Target shortest interatomic distance for Mg2Sn (Fm-3m): search over the pressure

The aim is to find the pressure at which Mg2Sn (Fm-3m) has a shortest interatomic distance of 2.885 Å, to within 0.009 Å. Calculations use PBEsol in the unnamed code. Calculations can be done at -2, -1, 0, 0.9, 2.1, 4.5, 9, 15, 22.5 and 30 GPa only.

At 0 GPa, the first run gives 2.921 Å. The current result is too high. It is known that pressure usually brings the atoms closer together. This points to 0.9 GPa, which gives 2.902 Å. A linear estimate from the last two runs puts the target near 1.71 GPa. We run at 2.1 GPa, the closest setting, and get 2.879 Å. The result meets the target of 2.885 Å within the tolerance. The search ends after three runs.